# Search over biaxial strain in its plane for a target electron affinity of HfSn2S6 (single layer)

Calculations with SCAN in GPAW 26.7.0 were used to find at which biaxial strain in its plane the electron affinity of HfSn2S6 (single layer) came to 5.651 eV, within 0.010 eV. All crystal structures came from an earlier relaxation with r2SCAN. Only 0, +1.2, +2.4 and +4.8 % were available as settings for the runs.

The first calculation was done at +2.4 % and gave 5.738 eV. The result lay above the target, and a second point was needed to find the direction. At +1.2 % the value was 5.676 eV.

The step had been in the right direction but too short. A run at 0 %, further along, gave 5.607 eV. Between the adjacent settings 0 % and +1.2 %, the result passed through 5.651 eV without either value landing within the tolerance. The recorded best was +1.2 %, with 5.676 eV. On a straight line between the two results, the target would be reached at about +0.8 %.

The table below gives the full list of runs described above, ordered as they were made.

```
strain (%),electron affinity (eV)
2.4,5.738
1.2,5.676
0,5.607
```